Target: density of 3.777 g/cm³ for ZrTi2SnS8 (C2/m), within 0.009 g/cm³. Setting to vary: strain along [100] under uniaxial stress. Calculations with PBE+D3(BJ) in VASP. Settings are limited to -1.5, 0, +1.5 and +3 %. Other values cannot be run.

At 0 % the value is 3.846 g/cm³. +3 % is next, because stretching a crystal usually lowers its density and the value so far is too high. It gives 3.760 g/cm³. Between 0 % and +3 %, then. Ran +1.5 %. Result: 3.803 g/cm³. Target 3.777 g/cm³ sits between +1.5 % and +3 %. No available setting in between. Neither result is within the tolerance. Closest: +3 %, 3.760 g/cm³. Straight-line estimate for the target: about +2.4 %.